### Tuning the mean nearest-neighbour distance of LaCO (C2/m) by share of O replaced by S

To find the share of O replaced by S giving LaCO (C2/m) a mean nearest-neighbour distance of 2.110 Å (tolerance 0.007 Å), a series of PBEsol calculations was run in VASP 6.6.1. Settings other than 0, 25, 50 and 75 % cannot be run.

The first run, at 75 %, gives 2.148 Å.
Starting from an end setting gave a result that is too high. The search therefore proceeds in the one direction left open, to 25 %, where the result is 2.013 Å.
A linear estimate from the last two points puts the target near 61 %. The run at 50 %, the closest available setting, gives 2.111 Å.
The result is within the tolerance, so no further runs are needed. Total: three runs.